For ZnCd3Se4 (Cm), we search for the thickness of a film with (010) faces that gives a band gap of 2.061 eV within 0.040 eV. The calculations use PBEsol+D3(BJ) in SIESTA. We use crystal structures that were relaxed beforehand with PBEsol. The available settings are 4.2, 6.3, 8.4 and 10.5 Å, and no others.

At 8.4 Å, the first run yields 1.855 eV. The value is too low. With only one run we cannot tell the direction, so we try 10.5 Å as well and obtain 1.672 eV. We reverse direction and run at 6.3 Å, since the last step leads away from the target. This yields 2.071 eV. This is close enough to the target of 2.061 eV, which ends the search after three runs.

The table below lists every run described above in the order in which it was made.

```
thickness (Å)  band gap (eV)
8.4                    1.855
10.5                   1.672
6.3                    2.071
```